## Finding the biaxial strain in the (001) plane that gives Li2CuSb (F-43m) its target minimum direct gap

For Li2CuSb (F-43m), we are looking for the biaxial strain in the (001) plane that gives a minimum direct gap of 2.09 eV within 0.01 eV. Each run is an HSE06 calculation in VASP. Before these calculations, we relaxed all structures with PBEsol. Runs are only possible at -1, 0, +1 and +2 %.

The first run, at 0 %, gives 2.04 eV.

That is too low, and one run doesn't tell us which way to go, so we tried −1 % next. It gives 2.09 eV. We are now within the tolerance of the target, so no further runs are needed. In total the search took two runs.